We look for the pressure that brings the lattice parameter c of Ba2TiSnO6 (Pmm2) to 4.17 Å within 0.01 Å, calculating with PBE in VASP 6.6.1. Calculations are available only at the following settings: 0, 3, 6, 9 and 12 GPa.

At 9 GPa, the starting point, the calculation gives 4.07 Å.

So far the result is too low. It is known that pressure usually shortens the lattice parameters. The search therefore continues with 6 GPa, and the calculation returns 4.11 Å.

The value moved toward the target but did not reach it. Going further, to 3 GPa, gives 4.15 Å.

Since the last step fell short, the search continues in the same direction to 0 GPa, which gives 4.20 Å.

The search ends without a match. Between 0 GPa and 3 GPa there is no further setting, and the target of 4.17 Å lies between their results. Neither is close enough. The nearer result belongs to 3 GPa, namely 4.15 Å. Interpolating linearly, the target would be reached at about 1.8 GPa.